Screening films that contain oxygen by ionisation energy

Among 9 films that contain oxygen, we look for one with an ionisation energy of 6.6 eV, to within 0.1 eV. Each candidate is calculated in turn with PBE+D4, using CP2K. For each candidate the band gap is known from earlier calculations, and the values are as follows.

| candidate | crystal structure | film | band gap (eV) |
|---|---|---|---|
| Li2In2S3O(11-20) | – | 8 Å, O at the surface | 2.281 |
| ZnO(10-10) | – | 8 Å, O at the surface | 1.001 |
| KBrO3(11-20) | R3m | 5.9 Å | 4.186 |
| Bi2TeO2(101) | I4/mmm | 3.8 Å | 0.967 |
| Al2O3(0001) | R-3c | 8.7 Å | 5.040 |
| MgO(11-20) | P6_3/mmc | 5.2 Å | 2.859 |
| SiO2(001) | rutile | 5.4 Å | 4.484 |
| CaSO4(110) | F-43m | 12.0 Å | 4.624 |
| Bi2SeO2(101) | I4/mmm | 11.2 Å | 1.370 |

For films that contain oxygen, earlier results suggest that where the band gap is larger, the ionisation energy is mostly higher as well. That points us toward the next candidate.

The first candidate is SiO2(001), and its ionisation energy comes out as 8.2 eV. We are above the target, so we move to a smaller band gap and take Li2In2S3O(11-20) (2.281 eV). The result is 5.8 eV. The straight line through the two most recent results meets the target at a band gap near 3.015 eV. So MgO(11-20) is next, at 2.859 eV, and it gives 5.1 eV. MgO(11-20) did not behave as the rule of thumb predicts, since its result moved away from the target. So the band gap is not everything, and we continue. Since the value is too low, we pick a candidate with a larger band gap. That is KBrO3(11-20), at 4.186 eV, which yields 6.6 eV. The search is complete after four runs, since this crystal meets the requirement.